# Identifying a crystal with a chosen effective hole mass among crystals that contain arsenic

Among 11 crystals that contain arsenic, the aim is an effective hole mass of 0.133 mₑ (tolerance 0.005 mₑ). Candidates are calculated one by one using HISS in the unnamed plane-wave code.

Previous calculations provide the following values of band gap for the candidates:

| candidate | structure | band gap (eV) |
|---|---|---|
| In6SbAs4P | P3m1 | 0.4 |
| Al6SbAs4P | P3m1 | 1.5 |
| Zn3In3AsP2Te3 | Cm | 1.6 |
| Al2Ga4As3P3 | P3m1 | 2.2 |
| Zn3In3As2PTe3 | Cm | 1.5 |
| Al3BAs2P2 | Fmm2 | 1.9 |
| AlB3As2P2 | Fmm2 | 1.6 |
| MgBeGe2As4 | I-4 | 1.7 |
| Cd2Ge2AsP3 | C2 | 1.9 |
| MgBeSi2As4 | I-4 | 2.1 |
| MgBePb2As4 | I-4 | 0.7 |

Earlier results for crystals that contain arsenic show that a larger band gap mostly goes with a larger effective hole mass, which guides the choice of candidates. The first candidate is Zn3In3As2PTe3, with an effective hole mass of 0.188 mₑ. Too high: the next candidate needs a smaller band gap. MgBePb2As4, at 0.7 eV, yields 0.133 mₑ. With the target of 0.133 mₑ met, this crystal is the one sought, found after two runs.